At which pressure does the mean nearest-neighbour distance of Fe2TeS6 (P4_2/mnm) come to 2.258 Å, within 0.005 Å? Calculations with r2SCAN, carried out in VASP, are used to answer this. A run may be performed at each of the settings 0, 5, 10, 15 and 20 GPa, but at no other setting.

Starting at 20 GPa, the calculation gives 2.193 Å. With the value too low, the choice of the next setting follows from physics: pressure usually brings the atoms closer together. The run at 10 GPa gives 2.244 Å. A linear estimate from the last two results places the target at about 7.3 GPa. The closest setting available, 5 GPa, gives 2.268 Å. The search ends without a setting that reaches 2.258 Å within the tolerance. Between the neighbouring settings 5 GPa and 10 GPa the target is crossed, but neither result is close enough. Of the two, 5 GPa comes closest with 2.268 Å. Interpolating linearly gives about 7.1 GPa.